It was to be found at which biaxial strain in the (001) plane the mean nearest-neighbour distance of CsLaAl2Ge2 (Pmm2) comes to 2.8362 Å, within 0.0010 Å. For this, calculations were run with PBE in GPAW. Only -1.2, 0, +1.2 and +2.4 % are available as settings for these runs.

The search was started at 0 %, where 2.8212 Å was obtained. The run so far gave a value that is too low, and stretching a crystal usually moves its atoms apart. This points towards +1.2 %, which was run next and gave 2.8298 Å. A linear estimate from the last two runs puts the target at about +2.1 %, so the nearest setting available, +2.4 %, was used next. It gave 2.8361 Å. With this result the target of 2.8362 Å is reached within the tolerance, and the search was ended after three runs.